We ask at which biaxial strain in the (001) plane the strain normal to the plane of Nb (bcc) reaches -0.97 %, within 0.20 %. We answer this with LDA calculations in SIESTA. Calculations are available only at -1.5, -0.75, +0.75 and +1.5 %.

Our first run uses -1.5 % and returns 1.73 %. The result to date is too high. The next step follows from the fact that a crystal that is stretched in a plane usually gets thinner across it. Setting +0.75 % gives -0.90 %. This is within the tolerance, so no further run is needed.